This section determines the strain along [100] under uniaxial stress at which Na2HgO2 (I4/mmm) attains a minimum direct gap of 1.70 eV, with a tolerance of 0.01 eV. All runs use rVV10 in Quantum ESPRESSO 7.5. Before these calculations, the structures were relaxed with PBEsol. Runs are possible at -1.5, -1, -0.5 and 0 % and at no other setting.

A first calculation at 0 % gives 1.76 eV.

The opening run sat at one end of the range of settings. Its value is too high. This leaves only the settings on one side. The search continues with −1 %, which yields 1.70 eV. The result falls within the tolerance around the target. The search is complete after two runs.